The question is which of 11 films with (110) faces reaches an electron affinity of 3.09 eV, with a tolerance of 0.20 eV. Candidates are calculated individually with HSE06@PBE in GPAW. The crystal structures were relaxed with PBEsol before these calculations.

The band gap of each candidate is known from earlier calculations and is listed below.

| candidate | crystal structure | film | band gap (eV) |
|---|---|---|---|
| ZrSiO4(110) | I4_1/amd | 4.7 Å | 5.94 |
| ZrGeTe4(110) | Cmc2_1 | 3.8 Å | 1.82 |
| AlN(110) | zinc blende | 9.3 Å | 3.88 |
| CsCl(110) | CsCl type | 11.5 Å | 5.66 |
| Be3Te2Se(110) | – | 12 Å, Se at the surface | 2.36 |
| Y2Si2O7(110) | C2/m | 5.4 Å | 5.45 |
| In2Ge2O7(110) | C2/m | 10.5 Å | 3.44 |
| CsRbCl2(110) | P4/mmm | 10.1 Å | 5.82 |
| C(110) | diamond | 20.1 Å, H-capped | 2.67 |
| ZrO2(110) | I4_1/amd | 7.1 Å | 5.22 |
| SnSeS(110) | Imma | 10.6 Å | 1.31 |

The candidates are films with (110) faces. For such films with (110) faces, earlier results link a larger band gap with a smaller electron affinity in most cases. The choice relies on this link. Starting with In2Ge2O7(110), the result is 5.37 eV. Since the value is above the target, a crystal with a larger band gap is chosen next. This is ZrSiO4(110) (5.94 eV), which gives 3.10 eV. This crystal is the one that was looked for, and the search ends here.